Locating a crystal with a chosen change in volume per atom among point defects in crystals that contain germanium

Our target is a change in volume per atom of -0.32 %, within 0.04 %, among 10 point defects in crystals that contain germanium. Candidates are calculated one at a time with rVV10 in the unnamed plane-wave code.

Earlier calculations give the distance to the site's neighbours for every candidate, as summarised in the following table.

| candidate | crystal structure | defect | mean distance to neighbours (Å) |
|---|---|---|---|
| GaGe2SbTe5 | P3m1 | Pb-doped, cell of 36 atoms | 3.2229 |
| Sc2Ge2Te5 | P-3m1 | Sn-doped, cell of 36 atoms | 3.1569 |
| GeBi2Sb2Te7 | P3m1 | Hf-doped, cell of 36 atoms | 2.9628 |
| InGe2SbTe5 | P3m1 | B-doped, cell of 36 atoms | 2.2259 |
| Ge4TeSeS2 | Pm | Bi-doped, cell of 32 atoms | 2.8623 |
| GeS | Pnma | 6.25% Si | 2.5495 |
| Ge4TeSe2S | Pm | As-doped, cell of 32 atoms | 2.6048 |
| Sc2GeTe2Se2 | R3m | P-doped, cell of 28 atoms | 2.5101 |
| AlGe2SbTe5 | P3m1 | Cd-doped, cell of 36 atoms | 3.0605 |
| GeSnI2Br2 | P2/m | Sb-doped, cell of 24 atoms | 3.0816 |

In earlier results for point defects in crystals that contain germanium, candidates with a larger distance to the site's neighbours mostly also had a larger change in volume per atom, so we let the distance to the site's neighbours steer the search.

For Sn-doped Sc2Ge2Te5, the first candidate, we obtain 0.84 %. To bring the result down, we pick a crystal with a smaller distance to the site's neighbours, namely P-doped Sc2GeTe2Se2 (2.5101 Å), and obtain -1.03 %. The last two results, joined by a straight line, suggest a distance to the site's neighbours of about 2.7557 Å. Among the remaining crystals, Bi-doped Ge4TeSeS2 with 2.8623 Å is closest. Its result is 0.51 %. Drawing a straight line through the last two points, we expect the target at a distance to the site's neighbours of roughly 2.6725 Å. As-doped Ge4TeSe2S, at 2.6048 Å, is the nearest of those remaining and gives -0.35 %. This is within the tolerance of the target value, so this crystal is the one we were looking for, found after four runs.